A crystal with the target density of states near the Fermi level among crystals of space group Imm2

This entry records a search among 11 crystals of space group Imm2 for a density of states near the Fermi level of 0.57 states/eV per atom, within 0.02 states/eV per atom. I run LDA in CP2K 2026.2 for one candidate at a time.

For reference, here is the volume per atom of every candidate from earlier calculations.

| candidate | volume per atom (Å³) |
|---|---|
| SiGe3Sn2 | 24.9 |
| MgCd2Sn2S5 | 20.5 |
| AlB3As2N2 | 14.5 |
| Ti3MoN2 | 11.9 |
| GeSn | 27.3 |
| Si5Ge2C3 | 13.0 |
| Si4GeC | 16.5 |
| Si3Sn2 | 24.4 |
| ZrSi2Ge2C | 18.6 |
| VCrP2 | 12.1 |
| Si3Ge3Sn4 | 25.2 |

Among crystals of space group Imm2, a larger volume per atom has mostly gone with a lower density of states near the Fermi level in earlier results, so I let that guide which candidate to try. The first candidate is Si3Sn2, and its density of states near the Fermi level comes out as 0.05 states/eV per atom. That is too low, so I take a crystal with a smaller volume per atom: Ti3MoN2, with 11.9 Å³. It gives 0.67 states/eV per atom. The last two results define a straight line that reaches the target at a volume per atom of about 13.9 Å³. Of the candidates not yet calculated, AlB3As2N2 (14.5 Å³) is closest, and its result is 0.04 states/eV per atom. Going by a straight line through the last two results, the target lies near a volume per atom of 12.3 Å³. The closest remaining candidate is VCrP2, at 12.1 Å³, which gives 0.58 states/eV per atom. This crystal meets the target within the tolerance, and I stopped after four runs.